This search asks at which biaxial strain in the (0001) plane Ge3Sn3N8 (P-6) reaches a mean nearest-neighbour distance of 1.9183 Å, within 0.0010 Å. UPET with PET-MAD-S 1.6 supplies the values. Only the settings 0, +1, +2 and +3 % are available for a run, and the search stays within them.

At +2 %, the first calculation yields 1.9095 Å.

So far the value is too low. We know that stretching a crystal usually moves its atoms apart. This points to +3 % as the next setting, and it yields 1.9181 Å.

With this value inside the tolerance, no further run is needed.